The task is to find the biaxial strain in the (010) plane at which Zr2HfTiO8 (C222) has a band gap of 3.367 eV, within 0.030 eV. Each trial is an MS2 calculation in VASP 6.6.1. The crystal structures had been relaxed beforehand with PBEsol. The settings at which a run can be made are -3, -1.5, 0, +1.5 and +3 %, and none besides.

Starting at -3 %, the result is 3.738 eV. The opening run, at an extreme setting, gave too high a value. That leaves settings on a single side. Next is -1.5 %, with a result of 3.578 eV. From a linear estimate, about +0.5 % should hit the target. The closest available setting is 0 %, and its result is 3.385 eV. This meets the target of 3.367 eV within the tolerance, and the search ends after three runs.